### Search over pressure for a wanted lattice parameter a of WMo3Se2S6 (Imm2)

The lattice parameter a of WMo3Se2S6 (Imm2) is to reach 3.194 Å within 0.001 Å. The pressure needed is found by calculations with rev-vdW-DF2 in VASP 6.6.1. Calculations can be run at 0, 0.5, 1 and 2 GPa and at no other settings.

Starting at 0.5 GPa, the result is 3.198 Å.

The result is too high, and pressure usually shortens the lattice parameters. The search therefore continues with 1 GPa, giving 3.194 Å. The search is complete after two runs, as this result lies within tolerance.